For NaAu2 (cubic Laves), we search for the pressure that gives a volume per atom of 18.46 Å³ within 0.08 Å³. The runs use PBEsol in Quantum ESPRESSO. Calculations are available only at 0, 2.5, 5, 7.5 and 10 GPa.

The search begins at 0 GPa, with a result of 19.76 Å³.

The value so far is too high. Since pressure lowers the volume per atom, the next run uses 5 GPa. It gives 18.81 Å³.

A linear estimate from the last two runs gives about 6.8 GPa. We run at 7.5 GPa, the closest setting, and obtain 18.43 Å³.

This is within the tolerance of the target, so the search stops.